To find the share of Te replaced by Se that brings the formation energy of AlAgSiTe4 (I-4) to -0.510 eV/atom (within 0.020 eV/atom), a series of PBEsol calculations was run in the unnamed plane-wave code. Runs are available only at 0, 25, 50, 75 and 100 %.

A first calculation at 75 % returns -0.422 eV/atom. That is too high, and one run does not show which way to go. A second run at 50 % gives -0.337 eV/atom. Since the last step moved away from the target, the next run is at 100 %, on the opposite side. Result: -0.511 eV/atom. This lies within tolerance of the target of -0.510 eV/atom, and the search ends after three runs.